Using PBE+D3 in CP2K, I calculate the elastic constant C12 of 9 crystals of three elements one by one until one comes to 6.2 GPa, within 0.7 GPa. The table below lists the formation energy of each candidate, taken from earlier calculations.

| candidate | structure | formation energy (eV/atom) |
|---|---|---|
| Ga2TeSe | R3m | -0.4826 |
| CsRbBr2 | R-3m | -2.0500 |
| In2TeSe | R3m | -0.4448 |
| CsRbCl2 | R-3m | -2.1531 |
| Al3Sb2As | I-4m2 | -0.2583 |
| In2SeS | P-6m2 | -0.5917 |
| Al2SbAs | P3m1 | -0.2924 |
| In2SeS | P-3m1 | -0.5922 |
| Ca4SbAs | I4mm | -0.9516 |

I choose the candidates using a trend from earlier results: among crystals of three elements, the elastic constant C12 is mostly higher where the formation energy is higher.

I start with Ca4SbAs. The calculation gives 16.0 GPa. The result is above the target. I therefore choose CsRbBr2, with a lower formation energy of -2.0500 eV/atom, and get 5.6 GPa. This is the crystal I was after, which ends the search.